**How a crystal with a target mean nearest-neighbour distance is picked out from crystals of space group Pm**

Here it is shown how one of 10 crystals of space group Pm can be found with a mean nearest-neighbour distance within 0.020 Å of 1.991 Å. Each calculation is made with PBE in Quantum ESPRESSO and covers a single candidate.

The table below gives the known mean atomic mass of all candidates.

| candidate | mean atomic mass (u) |
|---|---|
| NiPd2PtGe4 | 94.6 |
| Ga4In2Sb3As2P | 87.9 |
| Mg3Cd5O8 | 47.7 |
| Mg3Zn5O8 | 33.0 |
| Ta3Nb3C4N2 | 74.8 |
| Mg3Hg5O8 | 75.2 |
| Na2H2NCl | 16.2 |
| AlGa3In2N6 | 45.8 |
| HfTi3Si4 | 54.3 |
| GaIn5As6 | 91.1 |

Among crystals of space group Pm, a higher mean atomic mass has mostly been found together with a larger mean nearest-neighbour distance in earlier results. The search is guided by this rule.

The first candidate is Na2H2NCl, for which a mean nearest-neighbour distance of 1.782 Å is obtained.

This result is too low, so a crystal with a higher mean atomic mass is chosen next: Mg3Zn5O8, whose mean atomic mass is 33.0 u. It gives 1.991 Å.

This crystal is therefore the one that was looked for, and the search is complete.